# Picking a crystal by its change in volume per atom: a look at lead-doped crystals that contain magnesium

The search is for one of 10 lead-doped crystals that contain magnesium with a change in volume per atom of 1.19 %, give or take 0.05 %. Each candidate is calculated in turn with MACE-MPA-0 in MACE.

The table below collects the distance to the site's neighbours of each candidate, taken from earlier calculations.

```
candidate   crystal structure                      defect  mean distance to neighbours (Å)
Mg5Al3                   Amm2  Pb-doped, cell of 64 atoms                            3.165
MgO2                     Pa-3  Pb-doped, cell of 48 atoms                            2.237
LiMg2                   P-3m1  Pb-doped, cell of 24 atoms                            3.212
Mg2C             antifluorite  Pb-doped, cell of 48 atoms                            2.499
MgZnAl4O8               F-43m  Pb-doped, cell of 28 atoms                            2.232
MgSc2S4                spinel  Pb-doped, cell of 28 atoms                            2.829
Mg2AgPd                P4/mmm  Pb-doped, cell of 32 atoms                            3.138
Mg2InAgTe4              I-42m  Pb-doped, cell of 40 atoms                            3.103
MgCu2Sn              P6_3/mmc  Pb-doped, cell of 24 atoms                            3.033
Li2Mg                    Cmcm  Pb-doped, cell of 36 atoms                            3.159
```

Among lead-doped crystals that contain magnesium, a larger distance to the site's neighbours has mostly gone together with a smaller change in volume per atom in earlier results. That helps decide which candidate to try.

The search begins with Pb-doped MgCu2Sn, giving 1.37 %. The value lies above the target. A crystal with a larger distance to the site's neighbours should help, so Pb-doped Mg2InAgTe4 (3.103 Å) is next, giving 1.66 %. Pb-doped Mg2InAgTe4 breaks the rule of thumb. Its result lies further from the target, which shows that the distance to the site's neighbours alone does not decide the outcome. Since the value exceeds the target, the next candidate should have a larger distance to the site's neighbours. I chose Pb-doped Mg5Al3 (3.165 Å) and obtained 1.16 %. So this is the crystal we set out to find, and it took three runs to get there.